We search 9 films that contain gadolinium for an electron affinity of 4.84 eV, within 0.10 eV, using PBEsol calculations in the unnamed code, one candidate after another. From earlier calculations, the band gap is already known for each candidate:

| candidate | crystal structure | film | band gap (eV) |
|---|---|---|---|
| GdNbO4(101) | I4_1/a | 4.7 Å | 2.86 |
| Gd2SO2(0001) | – | 12 Å, S at the surface | 1.66 |
| GdGaO3(001) | C2/m | 11.6 Å | 1.74 |
| GdGa2InO6(100) | – | 13 Å, Gd at the surface | 1.65 |
| LiGdSe2(11-20) | R-3m | 8.1 Å | 0.95 |
| GdScO3(001) | Pnma | 10.9 Å | 2.85 |
| Gd2SeO2(0001) | – | 12 Å, Se at the surface | 0.73 |
| LaGdO3(11-20) | – | 7 Å, La at the surface | 2.52 |
| Gd2O3(0001) | P-3m1 | 11.7 Å | 2.97 |

In earlier results for films that contain gadolinium, crystals with a larger band gap mostly show a smaller electron affinity. That is the rule used here to select candidates.

The first candidate is Gd2O3(0001), with an electron affinity of 2.85 eV. That is too low, so the next candidate should have a smaller band gap: GdGaO3(001), with 1.74 eV. It gives 4.78 eV. The search among the candidates therefore ends with this crystal, whose result lies within the tolerance.